This memo describes a search for the strain along [010] under uniaxial stress at which MnSO4 (Cmcm) has a volume per atom of 12.714 Å³, with a tolerance of 0.010 Å³. The calculations use SevenNet-0 in SevenNet. Only the following settings can be evaluated: 0, +0.8, +1.6 and +2.4 %.

A first calculation at 0 % yields 12.686 Å³. With the result too low, the next setting is chosen on the side indicated by physics: stretching a crystal usually gives it more volume. The run at +1.6 % returns 12.804 Å³.

Since the target is bracketed by the runs at 0 % and +1.6 %, an intermediate setting of +0.8 % is chosen. The result is 12.746 Å³. The search ends without a setting that satisfies the tolerance. Between the adjacent settings 0 % and +0.8 % the result crosses 12.714 Å³, but neither value is close enough. Of the two, 0 % comes closest with 12.686 Å³. Interpolating linearly, the target would be reached at about +0.37 %.